For Li2Te (antifluorite), the pressure is varied until the density comes to 3.60 g/cm³, within 0.01 g/cm³. The calculations use PBEsol in Quantum ESPRESSO 7.5. Only the settings 0, 0.5, 1 and 1.5 GPa are available for runs.

A first calculation at 0 GPa yields 3.53 g/cm³.
Value too low. The correction follows from the fact that pressure raises the density, so 1 GPa is run next and gives 3.65 g/cm³.
From the last two runs, a linear estimate gives roughly 0.58 GPa. The closest setting that can be used is 0.5 GPa. It yields 3.59 g/cm³.
This is within the tolerance, and the search ends after three runs.

The following table gives all runs in the order in which they were carried out.

| pressure (GPa) | density (g/cm³) |
|---|---|
| 0 | 3.53 |
| 1 | 3.65 |
| 0.5 | 3.59 |